At what strain along [0001] under uniaxial stress is the transverse strain of AlInSbN (P3m1) equal to 0.59 %, within 0.06 %? PBE calculations in GPAW give the answer. The available settings are -2, -1, +1 and +2 %, and no others can be run.

The first run, at -1 %, gives 0.29 %.
The value so far is too low. Since a crystal that is stretched in one direction usually shrinks across it, the next setting is -2 %. It gives 0.59 %.
That result is close enough to 0.59 %. The search stops after two runs.